Which of 8 single layers has an effective electron mass of 0.183 mₑ, to within 0.030 mₑ? The effective electron mass is calculated for one candidate after another with LDA in GPAW. Relaxation of the structures had been done with PBEsol before this step.

Listed here is band gap for the candidates, as found in earlier calculations.

```
candidate,band gap (eV)
GaIn2Sb3S9,1.01
AgBiAs2Se6,0.61
Sn3SO6,2.18
As4SeS5,1.91
AgBiSb2Se6,0.42
AgBiP2Se6,1.31
SnPHS3,2.02
As2Se2S,1.61
```

Among single layers, a larger band gap has mostly gone with a larger effective electron mass in earlier results, and the choice here follows this. A first calculation on As4SeS5 yields 0.747 mₑ. Since the result is above the target, GaIn2Sb3S9 is chosen next for its smaller band gap of 1.01 eV. Its result is 0.182 mₑ. This crystal is the one that was looked for, and the search ends here.